This search looks for the pressure that gives HfPbO3 (cubic perovskite) a mean nearest-neighbour distance of 2.2239 Å, within 0.0030 Å. Each run is a calculation with PBEsol in VASP. The calculations could be run only at 0, 4, 8 and 16 GPa.

The first run, at 16 GPa, gives 2.1689 Å. So far the value is too low. Physics tells us that pressure usually brings the atoms closer together. That points the search toward 8 GPa. The run there gives 2.1940 Å.

Drawing a straight line through the last two results points to about -1.5 GPa. The closest setting we can use is 0 GPa. It gives 2.2237 Å. That is within the tolerance, so the search ends here.